Here we look for the biaxial strain in the (001) plane at which the mean nearest-neighbour distance of TiTaW6 (Pmmm) equals 2.7578 Å, within 0.0020 Å, based on PET-MAD-S 1.6 calculations in UPET. Runs are available only at the following settings: -0.8, 0, +0.8 and +1.6 %.

At +0.8 %, the starting point, the result is 2.7609 Å.

The value so far is too high. Since stretching a crystal usually moves its atoms apart, the next setting to try is 0 %, and it gives 2.7524 Å. Here the search runs out of settings. The result for 0 % and the result for +0.8 % sit on either side of 2.7578 Å, but neither is within the tolerance. Of the two, +0.8 % comes closest with 2.7609 Å. Joining the two results with a straight line reaches 2.7578 Å near +0.51 %.